We look for a Debye temperature of 298.9 K, within 20.0 K, among 9 crystals of space group P-3m1. The Debye temperature is calculated with PET-MAD-S 1.6 in UPET 0.3.1, one candidate at a time. We already know the volume per atom of each candidate from earlier calculations:

```
candidate  volume per atom (Å³)
AgAuSn2                  23.202
SrHfBr2                  24.782
Al2W4CN                  12.814
Sc3CuRu2                 16.376
TiNb2C3                  10.928
NbAl5                    16.428
TaMo2                    16.417
Al2CdCu                  18.618
YSc2N3                   12.393
```

Earlier results for crystals of space group P-3m1 link the two properties the opposite way: a larger volume per atom mostly comes with a lower Debye temperature. This holds for crystals of space group P-3m1, and we use it to guide the choice.

The first candidate is YSc2N3. Its Debye temperature comes out as 765.0 K.

This is too high, so we go to a crystal with a larger volume per atom. That is AgAuSn2, with 23.202 Å³. Its result is 174.3 K.

This is too low, so we go to a crystal with a smaller volume per atom. That is Al2CdCu, with 18.618 Å³. Its result is 299.2 K.

The search is over after three runs: this crystal is the one we were looking for.